Looking among 14 crystals that contain copper for a density of 7.021 g/cm³ within 0.200 g/cm³. Density is calculated for one candidate at a time, with PET-OMAD-S in UPET 0.3.1. Mean atomic mass is known for all candidates and listed here:

```
candidate   structure  mean atomic mass (u)
Mg3Cu3Bi4       P-43m                109.95
AlNiCu           P3m1                 49.74
Al3Cu3Ir2       P-6m2                 82.00
Cu2AgSn          P3m1                 88.42
Li2CuAgS2       P-4m2                 41.57
K2Cu2TeSe        P4mm                 68.64
Cu2BrCl        Pmc2_1                 60.61
CuCSN             R3m                 30.41
In2CuAsS2       I-4m2                 72.04
Cu3PS4         Pmn2_1                 43.73
CdCu2SnS4       I-42m                 60.81
CuAgHgSnS4        I-4                 77.37
CuRe           P4/mmm                124.88
AlCoCu2        P4/mmm                 53.25
```

Earlier results for crystals that contain copper show that those with a higher mean atomic mass mostly have a higher density. This guides the choice.

Run 1 is Li2CuAgS2, with density at 4.451 g/cm³.

The value lies below the target, and a candidate with a higher mean atomic mass is taken: CdCu2SnS4 (60.81 u), which gives 4.881 g/cm³.

The result is too low, so CuAgHgSnS4 follows, its mean atomic mass higher at 77.37 u. Result 5.766 g/cm³.

By a straight line through the last two points, the target lies near 100.85 u in mean atomic mass. Mg3Cu3Bi4 (109.95 u) is nearest and gives 6.956 g/cm³.

This crystal lies within tolerance of the target, and the search is complete.